## Finding the pressure that gives Al2Ga4P3N3 (P3m1) a target density

The question is at which pressure the density of Al2Ga4P3N3 (P3m1) reaches 4.361 g/cm³, within 0.020 g/cm³. This is answered by calculations with SevenNet-l3i5 in SevenNet 0.13.0. Calculations can be carried out at 0, 3, 6 and 9 GPa only.

A first calculation was made at 0 GPa, giving 4.101 g/cm³. The value so far is too low. Since pressure raises the density, the next run uses 3 GPa, which gives 4.227 g/cm³.

From a straight line through the two most recent results, the target should be met near 6.2 GPa. The run was made at 6 GPa, the nearest possible setting, giving 4.348 g/cm³. The target of 4.361 g/cm³ is thus met within tolerance, and the search stops here.